The task: find one of 10 crystals of space group Pmn2_1 whose density of states near the Fermi level is 0.812 states/eV per atom, within 0.020 states/eV per atom. We calculate candidates one by one with LDA (VWN) in FLEUR MaX-R8.1. The geometries are those relaxed with PBEsol, not with the method used for the values.

Each candidate comes with a known mean atomic mass, listed below.

```
candidate  mean atomic mass (u)
CoPdGe2                   77.65
WMoC                      97.27
PtIrSiGe                 122.00
PdPtGe2                  111.69
VCoAs2                    64.93
NiPdGe2                   77.59
TiPtSi2                   74.78
Mn2GeB                    48.33
CoPtSi2                   77.55
HfNiSi2                   73.34
```

Among crystals of space group Pmn2_1, a higher mean atomic mass mostly goes with a lower density of states near the Fermi level, as earlier results show. This guides our next pick.

The search begins with PdPtGe2, at a density of states near the Fermi level of 0.284 states/eV per atom. Below the target. Next comes VCoAs2, with a lower mean atomic mass of 64.93 u. It gives 0.828 states/eV per atom. This crystal meets the target. No further calculation is needed.